## Finding the biaxial strain in the (10-10) plane that gives ScSb3Te2Se (R3m) a desired volume per atom

To find out which biaxial strain in the (10-10) plane gives ScSb3Te2Se (R3m) a volume per atom of 28.944 Å³, within 0.040 Å³, we carry out a series of PBE calculations in the unnamed plane-wave code. Calculations are available only at the following settings: -3, -2, -1 and 0 %.

We begin at 0 % and obtain 29.439 Å³. The value so far is too high. Since stretching a crystal usually gives it more volume, the next setting to try is -2 %, which gives 28.926 Å³. The result lies within the tolerance of the target value, so no further runs are needed. For reference, an interpolation between the runs gives about -1.93 % for exactly 28.944 Å³.